Which of 9 crystals of space group P4/nmm has a refractive index of 2.068, within 0.040? The refractive index is calculated for one candidate at a time, with PBEsol in VASP.

For each candidate, the band gap had already been calculated. These values are collected in the table below.

```json
[
  {"candidate": "CsKS", "band gap (eV)": 2.35},
  {"candidate": "Na2InH4ClO4", "band gap (eV)": 3.35},
  {"candidate": "KLiTe", "band gap (eV)": 2.47},
  {"candidate": "CsLiS", "band gap (eV)": 2.48},
  {"candidate": "LaCuSeO", "band gap (eV)": 1.44},
  {"candidate": "BaClF", "band gap (eV)": 5.22},
  {"candidate": "Na2BH4ClO4", "band gap (eV)": 4.64},
  {"candidate": "KLaTiO4", "band gap (eV)": 2.42},
  {"candidate": "CaHfN2", "band gap (eV)": 1.67}
]
```

A trend known from earlier results for crystals of space group P4/nmm was used: a larger band gap mostly goes with a lower refractive index. For the first candidate, CaHfN2, a value of 2.602 is found. A crystal with a larger band gap is required, as the last value is too high. Na2InH4ClO4, whose band gap is 3.35 eV, yields 1.616. A straight line through the last two results puts the target at a band gap of about 2.58 eV. Of the remaining candidates, CsLiS comes closest with 2.48 eV, and it gives 2.091. The target 2.068 is thereby met, so this crystal was taken as the one looked for.